Task: find which of 13 crystals of three elements has a band gap of 4.34 eV, within 0.10 eV. The band gap is calculated for one candidate at a time with r2SCAN in VASP. The table lists the formation energy for each candidate, taken from earlier calculations.

```json
[
  {"candidate": "TiTa2Al9", "structure": "C2/m", "formation energy (eV/atom)": -0.3997},
  {"candidate": "TaNbW", "structure": "Amm2", "formation energy (eV/atom)": -0.0433},
  {"candidate": "Zn5SeS4", "structure": "Cm", "formation energy (eV/atom)": -0.9509},
  {"candidate": "InTlSe2", "structure": "I4/mcm", "formation energy (eV/atom)": -0.6735},
  {"candidate": "ZnGeAs2", "structure": "P-4m2", "formation energy (eV/atom)": -0.2055},
  {"candidate": "Cd2TeSe", "structure": "R3m", "formation energy (eV/atom)": -0.6392},
  {"candidate": "ZnHgAs", "structure": "half-Heusler", "formation energy (eV/atom)": 0.2357},
  {"candidate": "Ga6As5P", "structure": "P3m1", "formation energy (eV/atom)": -0.4522},
  {"candidate": "Tl2TeI6", "structure": "Fm-3m", "formation energy (eV/atom)": -0.5513},
  {"candidate": "Sr2PdS3", "structure": "Immm", "formation energy (eV/atom)": -1.7033},
  {"candidate": "Cu2AuSn", "structure": "Amm2", "formation energy (eV/atom)": 0.0327},
  {"candidate": "Th2ZrO6", "structure": "P-3m1", "formation energy (eV/atom)": -4.0283},
  {"candidate": "NbVO5", "structure": "Pmn2_1", "formation energy (eV/atom)": -2.6929}
]
```

Among crystals of three elements, earlier results show that a higher formation energy mostly goes with a smaller band gap. This guides the choice of candidates. The first candidate is Ga6As5P, with a band gap of 1.03 eV. This is too low, so the next candidate has a lower formation energy: Th2ZrO6, with -4.0283 eV/atom. It gives 4.35 eV. With this crystal the target 4.34 eV is met, and the search ends after two runs.